### Searching among crystals that contain bromine for a chosen band gap

The task is to pick, from 12 crystals that contain bromine, a crystal with a band gap of 4.34 eV within 0.20 eV. We calculate the band gap with PW91 in FLEUR, one candidate at a time. These calculations start from structures previously relaxed with PBEsol. For each candidate, the mean atomic mass is known in advance, as listed here.

| candidate | mean atomic mass (u) |
|---|---|
| KNa3Br4 (Pm-3m) | 53 |
| Ag2SnBr6 (Fm-3m) | 90 |
| LiBr (rock salt) | 43 |
| K2BrCl (P4/mmm) | 48 |
| AgSn2AsBr2 (P-6m2) | 97 |
| Rb2SnBr6 (Fm-3m) | 85 |
| K2SnBr6 (Fm-3m) | 75 |
| Tl2BrCl (R-3m) | 131 |
| Cs2YInBr6 (Fm-3m) | 95 |
| Ag2AuBr3 (P-3m1) | 109 |
| CsMgBr3 (P6_3/mmc) | 79 |
| NaBr (rock salt) | 51 |

Earlier results for crystals that contain bromine show that those with a higher mean atomic mass mostly have a smaller band gap. This guides the choice of the next candidate.

The search opens with KNa3Br4, whose band gap is 4.06 eV.

The value lies below the target, so the next candidate should have a lower mean atomic mass. We choose NaBr (51 u) and obtain 4.21 eV.

This crystal is the one we were looking for, found after two runs.